Finding a set effective electron mass among crystals that contain indium

Target: an effective electron mass of 0.188 mₑ, within 0.009 mₑ. Candidates: 11 crystals that contain indium. Each is calculated in turn with optB86b-vdW in VASP. Before these calculations, all structures had been relaxed with PBEsol. Minimum direct gap for each candidate, from earlier calculations:

| candidate | minimum direct gap (eV) |
|---|---|
| Lu3InN4 (I4/mmm) | 0.7 |
| AlGa2In3P6 (P31m) | 1.0 |
| Al2GaInN4 (P3m1) | 1.0 |
| GaInO3 (C2/m) | 1.5 |
| AlInO3 (R-3c) | 2.3 |
| ScInN2 (I4_1/amd) | 1.8 |
| ScInO3 (C2/m) | 3.0 |
| ScInO3 (R32) | 3.2 |
| ScInN2 (R3m) | 1.4 |
| InAlN2 (R3m) | 0.9 |
| AlInS3 (R-3c) | 1.3 |

In earlier data on crystals that contain indium, candidates whose minimum direct gap is larger mostly also have an effective electron mass that is larger. The next pick relies on this. Run 1 is AlGa2In3P6. Its effective electron mass comes out as 0.131 mₑ. Too low, so the search moves to a larger minimum direct gap. GaInO3 has 1.5 eV and gives 0.188 mₑ. This crystal meets the target. Done.